**Finding a crystal with a chosen formation energy among crystals of space group R32**

Among 11 crystals of space group R32, which one reaches a formation energy of -3.6434 eV/atom, within 0.1000 eV/atom? We calculate the formation energy with LDA in VASP, candidate by candidate.

The volume per atom of every candidate is known from earlier calculations. Here they are.

```
candidate  volume per atom (Å³)
ScAlO3                     9.82
SrHfAl2O6                  9.87
TaNbCu2O6                 10.69
Mg5Pb                     22.49
Ag3AuS2                   21.82
Zr3Ti3Hg2                 18.47
Co5Mo3                    11.77
BaZrAl2O6                 10.56
YAlO3                     11.05
Ru5Mo3                    14.10
W5Mo3                     15.55
```

For crystals of space group R32, volume per atom and formation energy tend to rise together. A larger volume per atom mostly means a higher formation energy. This trend steers the search. First candidate: TaNbCu2O6, with a formation energy of -2.3106 eV/atom. The result is too high. ScAlO3 has a smaller volume per atom, namely 9.82 Å³. It comes out at -3.6400 eV/atom. The target was -3.6434 eV/atom. This crystal meets it, so the search stops here.